# Screening films with (110) faces for a target electron affinity

We have 14 films with (110) faces and want the one whose electron affinity is 5.01 eV, give or take 0.09 eV. Each candidate is calculated separately with PBEsol in Quantum ESPRESSO. From earlier calculations we already know the mean nearest-neighbour distance of each candidate:

| candidate | crystal structure | film | mean nearest-neighbour distance (Å) |
|---|---|---|---|
| ScAlGaN3(110) | I4mm | 4.3 Å | 2.031 |
| MgV2O6(110) | C2/m | 9.8 Å | 1.720 |
| GaInP2(110) | I-42d | 8.0 Å | 2.382 |
| ZrPtGe(110) | half-Heusler | 4.3 Å | 2.547 |
| Hg3SeS2(110) | – | 12 Å, Se at the surface | 2.509 |
| Pb5TeS4(110) | I4/m | 6.7 Å | 2.736 |
| CsF(110) | rock salt | 12.6 Å | 2.840 |
| GaP(110) | zinc blende | 17.3 Å | 2.342 |
| In2Si2O7(110) | C2/m | 5.2 Å | 1.722 |
| NbN(110) | I4_1md | 6.1 Å | 2.120 |
| BP(110) | zinc blende | 9.6 Å | 1.924 |
| InN(110) | zinc blende | 10.6 Å | 2.115 |
| NbCoO4(110) | C2/m | 7.2 Å | 1.843 |
| ScAsO4(110) | I4_1/amd | 9.5 Å | 1.784 |

Looking at earlier results for films with (110) faces, the ones with a larger mean nearest-neighbour distance mostly show a smaller electron affinity, so the mean nearest-neighbour distance serves as a guide in the choice. Starting with ScAlGaN3(110), the result is 2.87 eV. Too low. A smaller mean nearest-neighbour distance should help, so MgV2O6(110) is next, with a mean nearest-neighbour distance of 1.720 Å, and it gives 4.97 eV. So this crystal is the one, found after two runs.